Which biaxial strain in the (001) plane brings the in-plane stress of WMoO6 (P4/nmm) to -3.58 GPa, within 0.40 GPa? Calculations with PBE, done in VASP, settle this. The choice of setting is limited to -1, -0.5, +0.5 and +1 %.

Start at +0.5 %. The run gives 1.90 GPa. Result so far: too high. From physics, more stretching needs more tensile stress. The search therefore continues with -1 %, which gives -3.57 GPa. This is within the tolerance. The search ends.